Goal: find the biaxial strain in the (001) plane at which the band gap of HfTi3O8 (Immm) reaches 1.903 eV, within 0.006 eV. Calculations with PBEsol in VASP 6.6.1 are used to answer this. Of all possible settings, only 0, +0.75, +1.5 and +2.25 % can be used in a run.

Starting point 0 % yields 1.978 eV.
With the starting run at the edge of the range and its value too high, all remaining candidates lie on one side. Result for +0.75 %: 1.940 eV.
The target should fall at about +1.48 %, going by a straight line through the last two runs. +1.5 % is the nearest available choice and gives 1.901 eV.
That is within tolerance, so the search stops here.